Question: at which thickness of a film with (110) faces does the ionisation energy of ZnTe (zinc blende) reach 5.685 eV, within 0.003 eV? Calculations with HSE06@PBE in GPAW 26.7.0 answer it. Before these calculations, each structure was relaxed with PBE. Only the settings 6.6, 8.7, 10.9 and 13.1 Å are available for runs.

A first run at 8.7 Å yields 5.732 eV.

The result exceeds the target. A second run, at 13.1 Å, shows the direction and gives 5.684 eV. The target 5.685 eV is met within the tolerance, and the search ends.